We sought the pressure at which AlIr (CsCl type) had a Fermi velocity of 3.785 ×10⁵ m/s, within 0.009 ×10⁵ m/s, and answered the question with optB88-vdW in SIESTA. No settings other than 0, 2, 4 and 8 GPa could be used for the runs.

The first run, at 0 GPa, gave 3.733 ×10⁵ m/s. A value that was too low came from the first run, which had used the outermost setting. This left settings on a single side, and the run with 2 GPa that came next gave 3.781 ×10⁵ m/s. The result was therefore close enough to the target of 3.785 ×10⁵ m/s, and no further runs were made.